We want to find the pressure at which NaLi2Sb (Heusler) has a minimum optical phonon frequency of 190.2 cm⁻¹, give or take 2.0 cm⁻¹. The runs use PBEsol in GPAW 26.7.0. Keep in mind that calculations can be run only at 0, 2.5, 5 and 7.5 GPa, so the answer has to be one of these settings.

Our starting point is 0 GPa, which gives 140.1 cm⁻¹. Since the first run, at the very edge of the range, fell short of the target, the search could only move one way. The run at 5 GPa followed and returned 175.8 cm⁻¹. A straight line through the last two runs reaches the target at about 7.0 GPa. The nearest available setting is 7.5 GPa, which gives 189.5 cm⁻¹. Since this is within the tolerance, we stop here.